# Crystals of three elements screened by mean nearest-neighbour distance

This experiment searches 13 crystals of three elements for a mean nearest-neighbour distance of 2.11 Å, with a tolerance of 0.02 Å. The mean nearest-neighbour distance of each candidate is obtained separately with r2SCAN+rVV10 in VASP 6.6.1. The mean atomic mass of each candidate is already known and is listed below.

```
candidate  structure  mean atomic mass (u)
ScRuGe         P-62m                    73
ZrPtSe4        P-3m1                   100
Hg3SeS2           C2                   124
Mo2Te3S         Imm2                   101
GaBAs2         P-6m2                    58
Al2GaP3         Imm2                    36
Ga2SbAs         P3m1                    84
InAuO2          R-3m                    86
CdSnTe2        P-6m2                   122
CuBiO2          Pma2                    76
W3MoO8         P-6m2                    65
In3AsP2         P3m1                    80
BaRu2As2      I4/mmm                    98
```

Earlier work on crystals of three elements shows that a higher mean atomic mass is mostly found together with a larger mean nearest-neighbour distance, and this is used to direct the search.

Candidate 1: CuBiO2. Result: 1.97 Å. Below target. Next: InAuO2, higher mean atomic mass (86 u). Result: 2.08 Å. Too low. Moving to a higher mean atomic mass, the search takes BaRu2As2, whose mean atomic mass is 98 u, and obtains 2.63 Å. Search concluded without a match. On the results so far and the selection rule, the sought crystal should have a mean atomic mass between 86 u and 98 u, yet none of the remaining candidates falls within that interval. The closest value obtained was that of InAuO2, at 2.08 Å.